## Finding the biaxial strain in the (0001) plane that gives InBSbN (P3m1) the wanted mean nearest-neighbour distance

At which biaxial strain in the (0001) plane does the mean nearest-neighbour distance of InBSbN (P3m1) come to 1.897 Å, within 0.001 Å? Calculations with PET-MAD-S 1.6 in UPET 0.3.1 answer this. Runs can only be set up at the following settings: -1.2, 0, +1.2 and +2.4 %.

At 0 %, the first run gives 1.888 Å. So far the result is too low, and it is known that stretching a crystal usually moves its atoms apart. The search therefore continues with +2.4 % and obtains 1.905 Å. From a linear estimate based on the last two runs, the target lies near +1.3 %. The closest setting we can use is +1.2 %, giving 1.897 Å. At +1.2 %, with 1.897 Å, the target of 1.897 Å is met. The search took three runs.